# Worked example: finding the biaxial strain in the (001) plane at which GaAs (zinc blende) reaches a chosen band gap

Here is a search problem. For GaAs (zinc blende), at which biaxial strain in the (001) plane does the band gap come to 0.486 eV within 0.006 eV? The runs use PBEsol in FLEUR. Keep in mind that results can be obtained for -3, -2, -1 and 0 % only, so those are the settings we can check.

Run one is at 0 % and yields 0.406 eV.
We began at one end of the range and got a value below the target. The search can only continue in one direction now. Trying -2 % gives 0.489 eV.
The result falls within the tolerance, so the search is finished after two runs.
For the record, interpolation between the runs puts exactly 0.486 eV at roughly -1.93 %.